**Screening of crystals of space group R-3m for a target density**

The task was to find which of 11 crystals of space group R-3m has a density of 4.7 g/cm³, within 0.6 g/cm³. The density was calculated for one candidate at a time with LDA in VASP. The table below gives the known mean atomic mass for every candidate.

| candidate | mean atomic mass (u) |
|---|---|
| CuPt | 129 |
| InP3 | 52 |
| Ge | 73 |
| Pt5Ir3 | 194 |
| NiO2 | 30 |
| GeCN2 | 28 |
| Nb5Pd3 | 98 |
| CaMg | 32 |
| Mg5Al3 | 25 |
| SrCa | 64 |
| RbLuS2 | 81 |

Previous results for crystals of space group R-3m had shown that a higher mean atomic mass was mostly accompanied by a higher density, and the next pick was based on this. The first candidate was CuPt, with a density of 16.4 g/cm³. The value was above the target. NiO2 followed, with a lower mean atomic mass of 30 u, and yielded 4.9 g/cm³. This crystal fulfilled the target, 4.7 g/cm³, and the search ended after two runs.